Which share of P replaced by N gives the lattice parameter c we want for TaNbP2 (C2)

The question for this entry: at which share of P replaced by N does the lattice parameter c of TaNbP2 (C2) reach 7.271 Å, within 0.070 Å? We answer it with PET-OMAD-S calculations in UPET 0.3.1. Calculations can be done at 0, 33.3, 66.7, 83.3 and 100 %, and at no other setting.

We start at 0 % and get 7.416 Å. With the first run at an end of the range and its value too high, there is just one side left to search. Next in line is 33.3 %, giving 7.078 Å. We stop here with no setting that works. The results for 0 % and 33.3 % lie on either side of 7.271 Å, and these two settings are next to each other, so there is nothing in between to try. Neither is within the tolerance. The closest is 0 %, giving 7.416 Å, and a straight line between the two results crosses the target at about 14 %.